This search fixes the share of S replaced by Se for which ZrS2 (CdI2 type) reaches a band gap of 1.095 eV, give or take 0.030 eV. Calculations: r2SCAN+D3(BJ), VASP. The setup allows runs at 0, 25, 50, 75 and 100 % and at no other settings.

We begin with 100 %, which yields 0.597 eV. The first run sits at an end of the available settings and comes out too low. That leaves settings on one side only. Next is 50 %, which gives 0.899 eV. We fit a straight line to the last two runs, which hits the target near 18 %. The run at 25 %, closest to that, gives 1.012 eV. From the last two runs a straight line gives roughly 7 %. We take 0 % as the nearest setting. Result: 1.166 eV. The available settings offer no match. 0 % and 25 % are neighbours whose results enclose 1.095 eV, and both miss it by more than the tolerance. The nearest is 0 %, which gives 1.166 eV, and a straight line between the results crosses the target near 12 %.